The target is a lattice parameter a of 2.8094 Å for AlBN2 (P3m1), within 0.0030 Å, and the variable to adjust is the pressure. Each run was a calculation with LDA in VASP. In practice, runs were possible at the following settings and no others: 0, 2, 4 and 8 GPa.

The first run, at 2 GPa, gives 2.8237 Å. It is known that pressure usually shortens the lattice parameters. As the result up to this point was too high, this pointed towards 8 GPa, which gave 2.8016 Å. The last two runs, joined by a straight line, point to about 5.9 GPa. At 4 GPa, the closest setting to that, the value is 2.8162 Å. No setting gave a result within the tolerance. The target of 2.8094 Å lies between the results for 4 GPa and 8 GPa, which are neighbouring settings, but neither is close enough. The nearer of the two is 4 GPa, with 2.8162 Å, and a straight line between the two results reaches the target at about 5.9 GPa.